The pressure is adjusted until the volume per atom of NiCu3 (Cmmm) lies within 0.030 Å³ of 11.590 Å³. Each run uses EAM as implemented in LAMMPS. Each calculation must use one of the settings 0, 1.5, 3, 4.5 and 6 GPa. Settings outside this list are not available.

The initial setting is 0 GPa. It gives 11.863 Å³.

The last result was too high. The correction follows from the fact that pressure lowers the volume per atom. The next run was made at 1.5 GPa. This gave 11.714 Å³.

A straight line through the last two runs reaches the target at about 2.7 GPa. The nearest available setting is 3 GPa, which gives 11.582 Å³.

The target was 11.590 Å³, and this result lies within the tolerance. The search therefore ends.

The table that follows records each run in the sequence in which it was performed.

```
pressure (GPa)  volume per atom (Å³)
0                             11.863
1.5                           11.714
3                             11.582
```